Using UPET with PET-OMAD-S, we look for the pressure at which the mean nearest-neighbour distance of HfSn3F10 (Pmmm) comes to 2.2812 Å, to within 0.0030 Å. Sampling is restricted to 0, 3, 6, 9 and 12 GPa, with nothing in between.

Starting at 0 GPa yields 2.3004 Å.

So far the result is too high. Because pressure usually brings the atoms closer together, the search turns to 3 GPa. The run there gives 2.2813 Å.

This falls within the tolerance, so the search for 2.2812 Å ends with two runs.